I looked for the share of Ag replaced by In at which the volume per atom of YAg (CsCl type) hits 25.499 Å³ (tolerance 0.100 Å³), using PBEsol in VASP. Runs are only available at 0, 33.3, 66.7 and 100 %.

Starting at 66.7 %: 24.904 Å³. Too low, but one run can't show which way to move. A second run at 100 %: 25.445 Å³. Close enough to 25.499 Å³, so that ends the search after two runs.